For Al2AsP (P3m1), we search for the biaxial strain in the (0001) plane that gives a band gap of 1.705 eV within 0.009 eV. The calculations use MS2 in GPAW 26.7.0. The crystal structures come from an earlier relaxation with r2SCAN. Calculations are possible at -0.75, 0, +0.75 and +1.5 % and at no intermediate or further settings.

A first calculation at +0.75 % gives 1.761 eV. Since the result is too high and one run does not fix the direction, a second run follows at -0.75 %. It gives 1.632 eV. A straight line through the two latest results crosses the target near +0.10 %. We therefore calculate at 0 %, the nearest setting, and get 1.702 eV. The value falls within the tolerance, and the search concludes here.